Locating a target volume per atom for SiGe (P2/c) by scanning the biaxial strain in the (001) plane

At which biaxial strain in the (001) plane does SiGe (P2/c) attain a volume per atom of 17.283 Å³, within 0.060 Å³? PET-MAD-S 1.6 calculations in UPET address this. Runs are available at 0, +1.5, +3 and +4.5 % and at no intermediate values.

At 0 %, the initial calculation yields 16.885 Å³. At this stage the result is too low. It is known that stretching a crystal usually gives it more volume. The search therefore moves to +1.5 %, which yields 17.257 Å³. Agreement with the target of 17.283 Å³ is within the tolerance, which concludes the search after two runs.